The mean nearest-neighbour distance of YSc6N7 (C2/m) was to be brought to 2.2314 Å, within 0.0020 Å, by choosing the biaxial strain in the (010) plane. Each run used PBEsol in VASP 6.6.1. Runs were possible only at -2, -1, 0, +1 and +2 %.

The search started at 0 %, which gave 2.2200 Å.

The value so far was too low. Since stretching a crystal usually moves its atoms apart, the next run used +2 %, which gave 2.2408 Å.

From a straight line through the last two points, the target lay at about +1.1 %. A run at the nearest available setting, +1 %, returned 2.2324 Å.

That met the target of 2.2314 Å within the tolerance, which closed the search.